Crystals of space group P2_1/c with a given band gap

The search seeks, among 10 crystals of space group P2_1/c, one with a band gap of 4.2 eV to within 0.2 eV, calculating each candidate in turn with PBEsol in Quantum ESPRESSO 7.5. The formation energy of each candidate, known from earlier calculations, is listed below.

```
candidate  formation energy (eV/atom)
MgSc2ZrO6                      -3.350
ZnCdSe4                        -0.323
BaSc2ZrO6                      -3.279
KSb                            -0.423
CrInBr3                        -0.723
CaSc2ZrO6                      -3.326
La2YScO6                       -3.583
TaSbO                          -1.033
SrSc2ZrO6                      -3.283
KLa2TaO6                       -3.096
```

In earlier results for crystals of space group P2_1/c, those with a higher formation energy mostly showed a smaller band gap. Candidates are chosen with this in mind. Calculation begins with ZnCdSe4, whose band gap is 0.6 eV. Since the value is too low, SrSc2ZrO6 follows, with its lower formation energy of -3.283 eV/atom. The result is 3.0 eV. To raise the result, La2YScO6, with a lower formation energy of -3.583 eV/atom, is calculated next: 4.2 eV. This crystal meets the criterion, and the search concludes after three runs.